Using MACE-MPA-0 in MACE, the share of Ge replaced by Si was adjusted from run to run to bring the lattice parameter a of NiPd3Pt2Ge3 (Pm) to 6.378 Å, within 0.009 Å. The available settings are limited to 0, 33.3, 66.7 and 100 %.

At 0 %, the starting point, the result is 6.454 Å. The first run used a setting at one end of the available range, and its value was too high. Only settings on one side therefore remain, and the next is 33.3 %, which gives 6.407 Å. The last two runs, joined by a straight line, point to about 54 %. Taking the nearest available setting, 66.7 %, gives 6.383 Å. This is within the tolerance of the target, so the search ends here.